### Setting the mean nearest-neighbour distance of Ta2VC3 (Immm) through the biaxial strain in the (001) plane

The question is at which biaxial strain in the (001) plane the mean nearest-neighbour distance of Ta2VC3 (Immm) reaches 2.1625 Å, within 0.0020 Å. It is answered by calculations with r2SCAN in GPAW. At settings other than -2.4, -1.2, 0, +1.2 and +2.4 %, no runs could be done.

The calculation at +2.4 % serves as a starting point and gives 2.1884 Å. The current result is too high, and stretching a crystal usually moves its atoms apart. This fixes the side on which the next setting is chosen. At +1.2 % the calculation gives 2.1796 Å. A linear estimate from the last two results places the target near -1.1 %. The run is made at -1.2 %, the closest available setting, and yields 2.1638 Å. Since this value satisfies the tolerance, the search terminates after three runs.